We seek the pressure at which HfTiO4 (Pmn2_1) has a lattice parameter a of 3.1114 Å, within 0.0009 Å. The calculations use PBE in VASP. The available settings are 0, 2, 4 and 6 GPa. No others can be used.

The first run is at 0 GPa. It gives 3.1178 Å.

The value so far is too high. We know that pressure usually shortens the lattice parameters. The next setting is therefore 2 GPa. It gives 3.1114 Å. The result is close enough to 3.1114 Å. No further run is needed.